Finding the biaxial strain in its plane that gives ZrSnSe4 (single layer) the wanted work function

The task is to find out at which biaxial strain in its plane the work function of ZrSnSe4 (single layer) equals 5.91 eV, within 0.01 eV, using calculations with LDA in GPAW. The available settings are -1.6, -0.8, 0, +0.8 and +1.6 %, and runs can only be done at these values.

The first run, at 0 %, gives 5.99 eV. We are above the target, and one run is not enough to know the direction. So the next run is at −1.6 %, and it gives 5.84 eV.

If we draw a straight line through the last two results, it hits the target at about −0.85 %. We run the nearest available setting, −0.8 %, and get 5.92 eV. That is close enough to the target of 5.91 eV, so the search stops here after three runs.